Using LDA in SIESTA, we calculate the formation energy of 10 crystals of space group P2_1 one by one until a value of -0.427 eV/atom, within 0.030 eV/atom, is found.

Earlier calculations provide the mean nearest-neighbour distance of each candidate, listed as follows.

```json
[
  {"candidate": "NiPdSi2", "mean nearest-neighbour distance (Å)": 2.3885},
  {"candidate": "Co2SiGe", "mean nearest-neighbour distance (Å)": 2.3069},
  {"candidate": "NiPdSiGe", "mean nearest-neighbour distance (Å)": 2.3443},
  {"candidate": "WMoGe2", "mean nearest-neighbour distance (Å)": 2.4784},
  {"candidate": "PdWGe2", "mean nearest-neighbour distance (Å)": 2.5310},
  {"candidate": "CoPtGe2", "mean nearest-neighbour distance (Å)": 2.3893},
  {"candidate": "CoNiGe2", "mean nearest-neighbour distance (Å)": 2.3718},
  {"candidate": "HfNbO4", "mean nearest-neighbour distance (Å)": 2.0462},
  {"candidate": "CoPdGe2", "mean nearest-neighbour distance (Å)": 2.3924},
  {"candidate": "MgCd2Se2S", "mean nearest-neighbour distance (Å)": 2.4963}
]
```

Among crystals of space group P2_1, a larger mean nearest-neighbour distance mostly goes with a higher formation energy, according to earlier results. The search uses this trend.

For CoPtGe2, the first candidate, the formation energy comes out as -0.166 eV/atom.

The value is too high. We therefore turn to NiPdSiGe, whose mean nearest-neighbour distance is smaller at 2.3443 Å, and obtain -0.444 eV/atom.

NiPdSiGe meets the target with -0.444 eV/atom, after two runs.